Adjustment of pressure for a prescribed volume per atom of TiNiGe (Pnma)

Sought: the pressure that gives TiNiGe (Pnma) a volume per atom of 12.88 Å³, within 0.03 Å³. All runs were made with PBEsol in VASP. No settings other than 0, 3, 6 and 9 GPa were considered in the calculations.

First, a run at 0 GPa is performed, giving 13.51 Å³. The next run used 6 GPa, which gave 13.08 Å³. This setting was chosen on the side indicated by physics, since pressure lowers the volume per atom and the preceding value was too high.

The target is estimated at about 8.8 GPa by a straight line through the two latest runs. The nearest setting that can be used is 9 GPa, and it gives 12.89 Å³. The target 12.88 Å³ is thereby reached within the tolerance, and no further runs were made.

The runs are summarized in the following table in the order in which they were made.

```
pressure (GPa)  volume per atom (Å³)
0                              13.51
6                              13.08
9                              12.89
```